## Dependence of the volume per atom of AlBiS3 (R3c) on the pressure

This section determines the pressure that brings the volume per atom of AlBiS3 (R3c) to 21.989 Å³, to within 0.030 Å³, using optB88-vdW as implemented in SIESTA. Calculations are available only at the settings 0, 0.5, 1 and 1.5 GPa.

The search begins at 1.5 GPa, where the result is 21.651 Å³.

It is established that pressure lowers the volume per atom. Since the value so far is too low, the search moved to 1 GPa, where the calculation gave 21.820 Å³.

The last two results, joined by a straight line, point to about 0.50 GPa. Since the nearest available setting is 0.5 GPa, the next run is made there. It gives 21.998 Å³.

This meets the target of 21.989 Å³ within the tolerance, and the search concludes after three runs.